At which biaxial strain in the (10-10) plane does the volume per atom of AlGaSbAs (R3m) come to 26.6 Å³, within 0.1 Å³? Calculations with PET-MAD-S 1.6 in UPET answer this. Only the settings -2, -1, 0, +1 and +2 % are available for this search.

At 0 %, the first calculation gives 25.8 Å³. The current value is too low. It is known that stretching a crystal usually gives it more volume. This points the search to +1 %, and the run there gives 26.2 Å³. By a linear estimate from the last two runs, the target lies at about +2.0 %. At the nearest setting, +2 %, the result is 26.6 Å³. This result is close enough to 26.6 Å³, and the search ends after three runs.

All runs appear below in the sequence in which they were carried out.

| strain (%) | volume per atom (Å³) |
|---|---|
| 0 | 25.8 |
| 1 | 26.2 |
| 2 | 26.6 |